# Matching a target lattice parameter c within crystals of space group I-42d that contain selenium

The aim was to identify which of 12 crystals of space group I-42d that contain selenium had a lattice parameter c of 12.271 Å within 0.050 Å. Candidates were calculated one after the other with LDA in CP2K. For all candidates, the mean atomic mass was available beforehand and is listed below.

| candidate | mean atomic mass (u) |
|---|---|
| Zn2TeSe | 84 |
| Mg2SeS | 40 |
| InCuSe2 | 84 |
| GaCuSe2 | 73 |
| InAgSe2 | 95 |
| GaAgSe2 | 84 |
| AlAgSe2 | 73 |
| Cd2TeSe | 108 |
| Al2GeSe | 51 |
| Zn2SeS | 60 |
| AlCuSe2 | 62 |
| TlAgSe2 | 118 |

Previous results on crystals of space group I-42d that contain selenium showed the mean atomic mass and the lattice parameter c mostly rising together, those with a higher mean atomic mass having a larger lattice parameter c. This guided the search.

We began with InCuSe2, which gave 11.514 Å.

To raise the result, we selected Cd2TeSe, whose mean atomic mass of 108 u was higher, and obtained 12.473 Å.

A straight line through the last two results placed the target at a mean atomic mass of about 103 u. Of the remaining candidates, InAgSe2 came closest, with 95 u, and gave 11.812 Å.

The search terminated after three runs without identifying the wanted crystal. Its mean atomic mass was constrained by the results and the guiding rule to lie between 95 u and 108 u, yet the untried candidates all lay outside this range. The result closest to it was 12.473 Å, obtained for Cd2TeSe.